## Selecting among crystals of space group Pmmn by volume per atom

The aim is to find, among 10 crystals of space group Pmmn, a crystal whose volume per atom comes to 10.9 Å³ within 0.2 Å³. The volume per atom of one candidate at a time is calculated with MACE-MPA-0 in MACE. For every candidate, the mean atomic mass is known in advance and is listed in the following table.

| candidate | mean atomic mass (u) |
|---|---|
| LiNb2O5 | 34.09 |
| Hf2SiC | 99.27 |
| Ag3Sn | 110.58 |
| MgTi2O5 | 25.00 |
| TiTaWMo | 127.15 |
| HfMoN2 | 75.61 |
| SiGe2SnO8 | 35.00 |
| WSiGe | 94.85 |
| Ni3Si2Ge | 50.81 |
| ZrTiN2 | 41.78 |

Among crystals of space group Pmmn, earlier results indicate that a higher mean atomic mass mostly goes with a larger volume per atom, so the search was steered by the mean atomic mass of each candidate.

A first calculation, for SiGe2SnO8, returns 10.0 Å³. To bring the value up, the search turns to ZrTiN2, which has a higher mean atomic mass of 41.78 u. Its result is 11.0 Å³. This crystal is therefore the one the search was looking for, found after two runs.